The question was which of 11 films that contain germanium comes to an ionisation energy of 4.515 eV, within 0.100 eV. I calculated the ionisation energy one candidate at a time with r2SCAN in VASP.

Each candidate's band gap was already available from earlier calculations, and the table below lists them.

| candidate | crystal structure | film | band gap (eV) |
|---|---|---|---|
| Ge2Sn(100) | C2/m | 18.9 Å, H-capped | 0.216 |
| GeO2(0001) | P3_221 | 5.7 Å | 2.656 |
| Mg2Ge3O8(100) | C2/m | 14.6 Å | 3.945 |
| Ge3Sn(11-20) | R3m | 8.3 Å, H-capped | 1.013 |
| Si3Ge2(001) | C2/m | 5.4 Å, H-capped | 2.426 |
| Ca2Ge(010) | Pnma | 7.2 Å | 0.241 |
| LaTaSiGeO8(100) | I-4m2 | 6.9 Å | 3.370 |
| MgGeP2(010) | Pna2_1 | 8.2 Å | 1.659 |
| SrGeTeO6(11-20) | P312 | 5.1 Å | 2.633 |
| SiGe5(010) | Imm2 | 6.1 Å, H-capped | 1.650 |
| MgGeO3(001) | Pnma | 7.4 Å | 2.405 |

Among films that contain germanium, a larger band gap has mostly gone with a higher ionisation energy in earlier results, which helped decide which candidate to try.

The first candidate was SiGe5(010), with an ionisation energy of 4.816 eV. Since the result was above the target, I moved to Ge3Sn(11-20), with a smaller band gap of 1.013 eV, and got 4.572 eV. That makes this crystal the one being looked for, and the search stops here.